The question was at which pressure the density of Fe7Ru (P-6m2) reached 10.08 g/cm³, within 0.03 g/cm³. I answered it with calculations using PET-OMat-S in UPET. The set of settings open to calculation was 0, 4, 8 and 16 GPa, and nothing else.

Starting at 0 GPa, I got 9.46 g/cm³. The result so far was too low, and pressure raises the density. That pointed to 8 GPa as the next setting, which gave 9.82 g/cm³. The last two runs, joined by a straight line, pointed to about 13.8 GPa. The closest setting I could use was 16 GPa, and it gave 10.08 g/cm³. Since that was close enough to 10.08 g/cm³, no further runs were needed.